Finding the volume per atom that gives WSb (zinc blende) the wanted pressure

We want to know at what volume per atom the pressure of WSb (zinc blende) comes to 2.1 GPa, give or take 0.4 GPa. To find out, we run r2SCAN in VASP 6.6.1. Calculations are limited to this set: 27.339, 27.909, 29.063 and 29.618 Å³.

Our starting point is 29.618 Å³, with a result of −3.3 GPa.

It helps to remember that a smaller volume means a higher pressure. Our value is too low, so 27.909 Å³ is the next setting on the right side, and it gives 2.1 GPa. That is close enough to 2.1 GPa, and the search ends after two runs.